# Setting the Fermi velocity of SrAu2 (P6/mmm) through the biaxial strain in the (0001) plane

At which biaxial strain in the (0001) plane does the Fermi velocity of SrAu2 (P6/mmm) come to 7.901 ×10⁵ m/s, within 0.010 ×10⁵ m/s? I answered this with calculations using PBE in VASP 6.6.1. Only -1.5, -1, -0.5 and 0 % can be used as settings.

A first run at 0 % results in 8.113 ×10⁵ m/s. First run: an extreme setting, and the value is too high. There is nothing further out in that direction, so the search moves the other way. -0.5 % gives 8.054 ×10⁵ m/s. A linear estimate from the last two points gives about -1.80 %, so I chose the nearest available setting, -1.5 %. This yields 7.901 ×10⁵ m/s. The value is within the tolerance, so the search was complete after three runs.